At which pressure does the density of states near the Fermi level of Al2Cd4AgIr (R3m) come to 0.370 states/eV per atom, within 0.002 states/eV per atom? Calculations with PBE in SIESTA answer this. Runs are available only at the following settings: 0, 5, 10, 15 and 20 GPa.

Starting at 0 GPa, the calculation gives 0.378 states/eV per atom. Since the first value, taken at one end of the available settings, was too high, the remaining candidates all lie on a single side. Next comes 5 GPa, and it gives 0.369 states/eV per atom.

That falls within the tolerance, which completes the search in two runs. An interpolation between the runs puts the point of exactly 0.370 states/eV per atom at about 4.44 GPa.